The aim here is to find the biaxial strain in the (001) plane at which the mean nearest-neighbour distance of Si11Sn (C222) reaches 2.5693 Å within 0.0010 Å, using GFN1-xTB calculations in tblite 0.8.0. Runs are available at -1.6, -0.8, 0, +0.8 and +1.6 % and at no other settings, which means the setting in question can only be one of these.

The initial run is made at 0 % and gives 2.5624 Å.
It is known that stretching a crystal usually moves its atoms apart. With the current value too low, this pointed the search toward +1.6 %, and the run there gave 2.5762 Å.
Drawing a straight line through the two most recent points puts the target at roughly +0.80 %, and the run at +0.8 %, the nearest available setting, yields 2.5694 Å.
The result is within the tolerance of the target, which concludes the search.